Which biaxial strain in the (001) plane gives CoNiSiGe (Pm) an in-plane stress of -1.5 GPa, within 0.3 GPa? To find out, we ran r2SCAN calculations in VASP at several settings. Only the settings -1, -0.5, +0.5 and +1 % were available for the runs.

Starting at +1 %, we obtain 3.1 GPa. Because more stretching needs more tensile stress, a result that is too high tells us which side of the range to try next. We therefore choose -0.5 % and obtain -1.6 GPa. This lies within the tolerance, which completes the search.